The aim here is to find, among 8 crystals of three elements, one with a band gap of 1.6 eV to within 0.1 eV. Each candidate gets its own PBEsol calculation in GPAW, one after the other. Before these calculations, we relaxed all structures with r2SCAN.

Here is the mean atomic mass of each candidate, which we already know:

<table>
<tr><th>candidate</th><th>structure</th><th>mean atomic mass (u)</th></tr>
<tr><td>TaNbC2</td><td>P-6m2</td><td>74.47</td></tr>
<tr><td>CaAl2C2</td><td>P-3m1</td><td>23.61</td></tr>
<tr><td>AlGa5N6</td><td>P31m</td><td>38.30</td></tr>
<tr><td>TaNbO5</td><td>Pm</td><td>50.55</td></tr>
<tr><td>MgZnO2</td><td>Cm</td><td>30.42</td></tr>
<tr><td>PtSnS4</td><td>Imma</td><td>73.67</td></tr>
<tr><td>TiVSi2</td><td>Pmm2</td><td>38.74</td></tr>
<tr><td>Al5InN6</td><td>Cm</td><td>27.81</td></tr>
</table>

Earlier results for crystals of three elements show that those with a higher mean atomic mass mostly have a smaller band gap. We use this to guide the choice.

Starting with PtSnS4, we get a band gap of 0.7 eV. The value is too low, so we went for TaNbO5, which has a lower mean atomic mass of 50.55 u. It gives 1.7 eV. That matches the target of 1.6 eV, so this crystal is our answer and the search is done.